We want to find the pressure that brings the lattice parameter a of ScAlN2 (P3m1) to 3.3114 Å, within 0.0020 Å. The lattice parameter a is calculated with PBE, using VASP. Runs are possible at 0, 3, 6 and 9 GPa and at no other setting.

A first run at 3 GPa gives 3.3238 Å. So far the result is too high. It is known that pressure usually shortens the lattice parameters, and this points to 6 GPa as the next setting. That run gives 3.3105 Å.

With this result inside the tolerance, the search for 3.3114 Å is complete after two runs. If one interpolates between the runs, the 3.3114 Å mark would be hit at roughly 5.80 GPa.